Searching crystals that contain nitrogen for a target band gap

Among 11 crystals that contain nitrogen, which one has a band gap of 5.764 eV, within 0.090 eV? We calculate the band gap one candidate at a time with LAK in VASP. The crystal structures were relaxed beforehand with PBE, and these calculations start from those structures. For every candidate the mean atomic mass is already known, and here it is:

| candidate | structure | mean atomic mass (u) |
|---|---|---|
| ScAlIn2N4 | P2/m | 44.70 |
| Nb3CN2 | Immm | 53.12 |
| TiNbCN | R3m | 41.70 |
| Si3N4 | P31c | 20.04 |
| InAlN2 | Pna2_1 | 42.45 |
| WMo7N8 | P3m1 | 60.47 |
| Y2Sc2AlN5 | R3m | 36.47 |
| Be3BiN | Pmmm | 50.00 |
| Zr2TeN | Pmm2 | 81.01 |
| AlGaIn2N4 | Ama2 | 47.80 |
| LuSc2N3 | Immm | 51.15 |

We lean on earlier results for crystals that contain nitrogen here, which show that those with a higher mean atomic mass mostly have a smaller band gap.

First up is Nb3CN2, which gives 0.000 eV. Since that is too low, Si3N4, with a lower mean atomic mass of 20.04 u, is next. Result: 5.715 eV. That settles it: this crystal is the one we were looking for.